## Finding a crystal with a given band gap among crystals of space group P-3m1

Using RPBE in Quantum ESPRESSO, I calculate the band gap of 14 crystals of space group P-3m1 one at a time until one reaches 2.6 eV within 0.1 eV. I took the structures from an earlier relaxation with PBE. The table below lists the mean atomic mass of each candidate, which is already known.

| candidate | mean atomic mass (u) |
|---|---|
| CrAuTe2 | 126 |
| BaCd2P2 | 85 |
| Ag2PtF6 | 58 |
| K2PtF6 | 43 |
| Nb4CS2N | 58 |
| Ta2Co9W | 90 |
| LaYSc2O6 | 41 |
| CrAuS2 | 78 |
| BaCd2Sb2 | 121 |
| AlGaAg2O4 | 47 |
| Cs2PtF6 | 64 |
| BaCd2As2 | 102 |
| Lu2O3 | 80 |
| Ta2NbCo9 | 82 |

In earlier results for crystals of space group P-3m1, the band gap mostly went down when the mean atomic mass went up. This guides the search.

The first candidate is BaCd2P2, with a band gap of 0.9 eV.

Too low, so I move to a lower mean atomic mass and pick Ag2PtF6 (58 u). The result is 2.1 eV.

A linear estimate from the last two results gives a mean atomic mass of roughly 47 u. The closest remaining candidate is AlGaAg2O4 (47 u), which yields 1.1 eV.

The result for AlGaAg2O4 moved away from the target, against the rule of thumb, so the mean atomic mass is not all that counts. I continue the search. Because the result is too low, LaYSc2O6 is calculated next. Its mean atomic mass of 41 u is lower, and it yields 3.3 eV.

Linear estimate from the last two runs: a mean atomic mass of about 43 u. Of those left, K2PtF6 (43 u) is nearest and gives 2.5 eV.

With this crystal the search is complete after five runs.